### A crystal with a chosen elastic constant C44 among crystals with the cubic perovskite structure

Among 9 crystals with the cubic perovskite structure, we look for a crystal whose elastic constant C44 equals 106 GPa within 5 GPa. Each candidate is calculated in turn with MACE-MPA-0 in MACE. We collect the formation energy of the candidates, taken from earlier calculations, in the following table.

| candidate | formation energy (eV/atom) |
|---|---|
| BaSnO3 | -2.3288 |
| ScAlO3 | -3.0043 |
| ZrCdO3 | -2.2380 |
| CsPbCl3 | -1.6444 |
| SrNbO3 | -2.9142 |
| LuGaO3 | -2.4821 |
| ScAgO3 | -0.8640 |
| YBO3 | -2.4021 |
| CaGeO3 | -2.3287 |

For crystals with the cubic perovskite structure, earlier results link a higher formation energy to a lower elastic constant C44 in most cases, which directs the search. A first calculation for SrNbO3 gives 54 GPa. The value falls short of the target, and we choose ScAlO3, whose formation energy is lower at -3.0043 eV/atom. It gives 109 GPa. This crystal is the one sought, and the search ends.